The question is which of 12 crystals of space group R3m has a minimum direct gap of 1.19 eV, within 0.09 eV. I calculate the minimum direct gap with r2SCAN+rVV10 in VASP 6.6.1, one candidate at a time.

The candidates and their mean nearest-neighbour distances, taken from earlier calculations, are listed below.

```
candidate  mean nearest-neighbour distance (Å)
Mo4TeS7                                  2.431
Al4InSb5                                 2.679
Bi2Te2S                                  2.972
WSe2                                     2.529
SrTiO3                                   2.093
BiSbS3                                   2.737
MgHgS2                                   2.492
BiSbTe3                                  3.066
GaInSe3                                  2.499
AsPTe2Se                                 2.750
BiSbSe3                                  2.862
MgTe                                     2.788
```

Earlier results for crystals of space group R3m show that those with a larger mean nearest-neighbour distance mostly have a smaller minimum direct gap. This relation guides the choice among the candidates.

First run: WSe2, giving 1.69 eV. Above the target, so next comes Al4InSb5, whose mean nearest-neighbour distance is larger at 2.679 Å. It gives 1.20 eV. This is the crystal I was looking for, so the search ends here.